The task is to find, among 12 crystals of space group R-3m, one with a minimum optical phonon frequency of 70 cm⁻¹ to within 7 cm⁻¹. Candidates are calculated one by one with PET-OMAD-S in UPET 0.3.1.

For each candidate, the mean nearest-neighbour distance has already been calculated. The values are as follows.

| candidate | mean nearest-neighbour distance (Å) |
|---|---|
| Al2CS | 2.2073 |
| LaCuO2 | 1.9517 |
| YSc3P4 | 2.6564 |
| NaScS2 | 2.6413 |
| Cu2AgPt | 2.6511 |
| ScAlBi2 | 2.9416 |
| Hf2AlC | 2.4337 |
| CdPb3Te4 | 3.1433 |
| CaMgO2 | 2.2175 |
| TiAlC2 | 2.1358 |
| Zn4GaHgOs2 | 2.6044 |
| NaHF2 | 1.4382 |

In earlier results for crystals of space group R-3m, those with a larger mean nearest-neighbour distance have mostly shown a lower minimum optical phonon frequency. The search makes use of this.

For TiAlC2, the first candidate, the minimum optical phonon frequency comes out at 238 cm⁻¹. The result exceeds the target. The next candidate is therefore CdPb3Te4, whose mean nearest-neighbour distance is larger at 3.1433 Å, and it yields 38 cm⁻¹. Drawing a straight line through the two latest results gives a mean nearest-neighbour distance of roughly 2.9821 Å. ScAlBi2, with 2.9416 Å, is nearest among those remaining and returns 74 cm⁻¹. The result falls within the tolerance of the target, so this is the crystal being sought.